Using r2SCAN in GPAW, we calculate the band gap of 15 crystals that contain antimony one by one until we find a value within 0.05 eV of 2.64 eV.

From earlier calculations, the formation energy of each candidate is already known:

| candidate | formation energy (eV/atom) |
|---|---|
| TaZn2SbAs4 (Pmm2) | -0.06 |
| Al3BSb2As2 (Amm2) | -0.13 |
| CdSnSb2 (Amm2) | -0.04 |
| Ga3In2Sb4As (Cm) | -0.27 |
| In2Sb2Te3Se3 (Imm2) | -0.19 |
| Li2AgSb (F-43m) | -0.50 |
| Al3SbAs2 (C222) | -0.49 |
| Si2Sb3AsO14 (P3) | -1.64 |
| Mg3Sb2 (Pn-3m) | -0.39 |
| PtSb (NiAs type) | -0.43 |
| In4SbAsP2 (C2) | -0.33 |
| MgCuSb (half-Heusler) | -0.34 |
| In4Au4SnSb3 (Amm2) | -0.12 |
| Ga3In2SbAs4 (Cm) | -0.38 |
| GeSnSb4Te8 (P2/m) | 0.00 |

We rely on a trend seen earlier for crystals that contain antimony: where the formation energy is higher, the band gap is mostly smaller. This helps decide which candidate comes next.

We start with In2Sb2Te3Se3. It gives 0.00 eV. That is below the target, so the next candidate should have a lower formation energy: Li2AgSb, whose formation energy is -0.50 eV/atom. It gives 0.67 eV. To bring the value up toward the target, we try a lower formation energy. Si2Sb3AsO14, at -1.64 eV/atom, gives 2.67 eV. This crystal meets the target of 2.64 eV within the tolerance, so it is the one we were looking for, found after three runs.